Which biaxial strain in the (001) plane gives La2WO6 (I-42m) a volume per atom of 17.213 Å³, within 0.030 Å³? This is found by calculation, with CHGNet 0.3.0 in the chgnet package. Runs are possible only at -2, -1, 0, +1 and +2 %.

At 0 %, the first calculation gives 16.951 Å³. So far the result is too low. It is known that stretching a crystal usually gives it more volume. The search therefore moves to +1 %, which gives 17.090 Å³.

Drawing a straight line through the last two results puts the target near +1.9 %. At +2 %, the nearest available, the value is 17.206 Å³. That meets the target: at +2 % the value is 17.206 Å³, against 17.213 Å³, after three runs.